Sought: a crystal among 8 single layers that contain phosphorus whose band gap is 1.8 eV, within 0.1 eV. The band gap is obtained with PBE in GPAW, for one candidate at a time. Listed below, for each candidate, is the mean nearest-neighbour distance as obtained in earlier calculations.

```
candidate,mean nearest-neighbour distance (Å)
TaNbIn2P4Cl4,2.49
CrPO4,1.64
Si2GeP3,2.30
Fe2AsPTe6,2.51
TaPbPCl,2.56
Cd2PI,2.63
SiGeAsP,2.35
VPbPCl,2.48
```

For single layers that contain phosphorus, earlier results indicate that the band gap mostly falls as the mean nearest-neighbour distance rises. Candidates were therefore chosen on this basis.

The first candidate is VPbPCl, and its band gap comes out as 0.0 eV.

With the result too low, CrPO4 is taken next, as its mean nearest-neighbour distance of 1.64 Å is smaller. It gives 1.8 eV.

The target 1.8 eV is thereby met, so this crystal was taken as the one looked for.